## A search over the share of B replaced by Al for a desired lattice parameter c in BN (wurtzite)

Calculations with PBE+D3(BJ) in CP2K 2026.2 are used to find the share of B replaced by Al at which the lattice parameter c of BN (wurtzite) matches 4.818 Å, with a tolerance of 0.040 Å. Runs were possible at 0, 25, 50, 75 and 100 % only, and the discussion below is confined to these settings.

The first calculation, at 100 %, gives 4.976 Å. The value obtained at the extreme setting used first is too high. This leaves only the settings on one side to be examined, beginning with 50 %, for which the calculation gives 4.616 Å. Linear estimation from the two latest runs suggests a setting of about 78 %. The nearest available choice, 75 %, is calculated next and yields 4.802 Å. This is sufficiently close to the target value of 4.818 Å, and the search ends here.